# Finding the pressure at which AlIn3As3P (Pm) reaches a target volume per atom

To find the pressure that gives AlIn3As3P (Pm) a volume per atom of 25.99 Å³ (within 0.10 Å³), I ran a series of MACE-MPA-0 calculations in MACE. Only the following settings can be run: 0, 1.5, 3, 4.5 and 6 GPa.

A first run at 0 GPa comes out at 27.13 Å³. So far the result is too high, and because pressure lowers the volume per atom, the search moves to 3 GPa. That run gives 25.96 Å³. That falls within the tolerance around the target, which ends the search.